## Finding the strain along [001] under uniaxial stress that gives HfTiGe2 (Pmma) a chosen mean nearest-neighbour distance

For HfTiGe2 (Pmma), we search for the strain along [001] under uniaxial stress that brings the mean nearest-neighbour distance to 2.6879 Å, allowing a deviation of 0.0010 Å. All runs use PET-MAD-S 1.6 in UPET. Only the following settings are available for runs: -3.6, -2.4, -1.2 and 0 %.

The run at −3.6 % comes first and gives 2.7021 Å. The result at the extreme setting exceeds the target, which leaves settings on a single side. Of these, −2.4 % is the next to run, and it returns 2.6945 Å. The linear estimate from the last two runs is about −1.4 %. The nearest setting we can use is −1.2 %, and it yields 2.6874 Å. Since this is within the tolerance, the search is finished after three runs.

It helps to see all the runs together. The table gives them in the order in which they were done.

| strain (%) | mean nearest-neighbour distance (Å) |
|---|---|
| −3.6 | 2.7021 |
| −2.4 | 2.6945 |
| −1.2 | 2.6874 |